Out of 11 crystals of space group R3m, which has an effective hole mass of 0.4 mₑ, within 0.1 mₑ? I computed candidates one after another with PBE+D3(BJ) in VASP 6.6.1. The band gap of every candidate is already known from previous calculations:

```json
[
  {"candidate": "SiPbN2", "band gap (eV)": 1.105},
  {"candidate": "BiSbSe2S", "band gap (eV)": 0.376},
  {"candidate": "Ga2PBr", "band gap (eV)": 1.229},
  {"candidate": "Al2PBr", "band gap (eV)": 0.665},
  {"candidate": "MnBi2Te2Se2", "band gap (eV)": 0.528},
  {"candidate": "Sc4SbAs3Te4Se8", "band gap (eV)": 0.318},
  {"candidate": "Sb3AsTe5S", "band gap (eV)": 0.303},
  {"candidate": "In2PBr", "band gap (eV)": 1.154},
  {"candidate": "LiSbNF", "band gap (eV)": 1.376},
  {"candidate": "Sc3InSe3S3", "band gap (eV)": 1.190},
  {"candidate": "La4Te3S3", "band gap (eV)": 0.878}
]
```

For crystals of space group R3m, previous calculations show band gap and effective hole mass mostly rising together: a larger band gap, a larger effective hole mass. The choice follows from that. Starting with LiSbNF: 1.7 mₑ. Since the value is too high, the next candidate is BiSbSe2S, whose band gap is smaller (0.376 eV). Result: 0.4 mₑ. So this one matches 0.4 mₑ, and the search ends here.